The aim of this part of the work was to locate the pressure for which the lattice parameter c of Ti2SN2 (Cmc2_1) equals 5.17 Å within a tolerance of 0.02 Å. The calculations were carried out with PBEsol in Quantum ESPRESSO 7.5. Since runs are possible only at 0, 2, 4 and 8 GPa, the answer is restricted to these values.

Starting at 0 GPa, we obtain 5.30 Å. It is known that pressure usually shortens the lattice parameters. As the current result was too high, this pointed to 4 GPa as the next setting, and the run there gave 5.16 Å. This is close enough to the target of 5.17 Å to fall within the tolerance, which ended the search.